Finding the strain along [0001] under uniaxial stress that gives GeC (P6_3/mmc) the volume per atom I want

The question is at which strain along [0001] under uniaxial stress the volume per atom of GeC (P6_3/mmc) reaches 15.89 Å³, within 0.03 Å³, and rev-vdW-DF2 calculations in Quantum ESPRESSO 7.5 are used to find it. Runs are only possible at -3.6, -2.4, -1.2 and 0 %, so the answer has to come from one of those settings.

Starting at 0 %, the calculation yields 16.07 Å³. Because stretching a crystal usually gives it more volume, a result that is too high points toward -2.4 %. Running that setting gives 15.68 Å³. A straight line through the last two runs reaches the target at about -1.1 %. The nearest available setting is -1.2 %, which gives 15.87 Å³. That meets the target within the tolerance, so we can stop here.